Calculations with vdW-DF-C09 in SIESTA are used to find the biaxial strain in the (0001) plane at which the mean nearest-neighbour distance of Cd4TeS3 (P3m1) comes to 2.560 Å, allowing a deviation of 0.001 Å. Only the settings -3.6, -2.4, -1.2 and 0 % are accessible to calculation.

The first run, at 0 %, gives 2.566 Å.

The value obtained so far is too high. Since stretching a crystal usually moves its atoms apart, the next run is made at -1.2 %, which gives 2.560 Å. This value lies within the tolerance, so no further runs are needed.